This entry determines, by calculations with LDA in VASP 6.6.1, the number of layers that brings the electron affinity of InS (R-3m) to 5.15 eV within 0.01 eV. The geometries were taken from an earlier relaxation with HSE06+D3. The available runs are limited to the settings 1, 2, 3 and 4 layers.

A first run at 2 layers gives 5.11 eV.

This is too low, and a single run cannot show which way to move, so a second run is made at 4 layers. It gives 5.18 eV.

Since the results at 2 layers and 4 layers bracket the target, 3 layers, which lies between the two, is tried next and gives 5.14 eV.

This falls within the tolerance of the target, so the search ends.